Problem: which of 9 crystals of three elements has an effective electron mass of 0.184 mₑ, within 0.020 mₑ? The effective electron mass is calculated with PBEsol in Quantum ESPRESSO, one candidate at a time. Known minimum direct gaps of the candidates, from earlier calculations, are listed below.

| candidate | minimum direct gap (eV) |
|---|---|
| BPS4 (I-4) | 2.276 |
| Sr4Ti3O10 (I4/mmm) | 2.169 |
| NaNbO3 (R3c) | 2.693 |
| Al5BP6 (Cm) | 1.386 |
| ScAlN2 (P-4m2) | 2.864 |
| MgZn5O6 (R3) | 1.119 |
| Mg4CdO5 (I-4m2) | 1.793 |
| Y2InN3 (P-3m1) | 1.915 |
| YGaO3 (R3c) | 3.956 |

Among crystals of three elements, a larger minimum direct gap has mostly gone with a larger effective electron mass in earlier results, so the search uses this as a guide. Starting with Sr4Ti3O10, the result is 0.595 mₑ. The result lies above the target, so Mg4CdO5, whose minimum direct gap is smaller at 1.793 eV, is tried. It gives 0.342 mₑ. A straight line through the last two results puts the target at a minimum direct gap of about 1.558 eV. Of the crystals left, Al5BP6 comes nearest (1.386 eV) and gives 0.328 mₑ. To bring the value down, MgZn5O6 is taken next, since its minimum direct gap is smaller (1.119 eV). The result is 0.187 mₑ. That matches the target of 0.184 mₑ, and the search stops after four runs.